**Target mean nearest-neighbour distance for Al4GaP5 (Imm2): a scan over pressure**

This search looks for the pressure that brings the mean nearest-neighbour distance of Al4GaP5 (Imm2) to 2.3788 Å. A deviation of up to 0.0007 Å is accepted. All runs use PBE in CP2K 2026.2. Only the settings 0, 0.5, 1 and 1.5 GPa were available for the runs.

We begin at 1.5 GPa. The result is 2.3700 Å. The value obtained so far is too low. Since pressure usually brings the atoms closer together, the search moves to 1 GPa. This run gives 2.3745 Å. A linear estimate from the last two points puts the target near 0.52 GPa. We run at 0.5 GPa, the closest setting available. The result is 2.3792 Å. This is close enough to the target value of 2.3788 Å. The search therefore ends.